## Tuning the mean nearest-neighbour distance of InTl2I3 (Cmmm) by pressure

Target: mean nearest-neighbour distance of InTl2I3 (Cmmm) equal to 3.499 Å, tolerance 0.008 Å. Variable: pressure. Method: PBEsol. Program: VASP 6.6.1. Runs are available only at the following settings: 0, 1.5, 3 and 4.5 GPa.

Starting at 0 GPa, the result is 3.568 Å. Because pressure usually brings the atoms closer together, and the value obtained so far is too high, the search moves to 1.5 GPa. This run gives 3.501 Å. This value lies within the tolerance around the target of 3.499 Å, so the search stops here.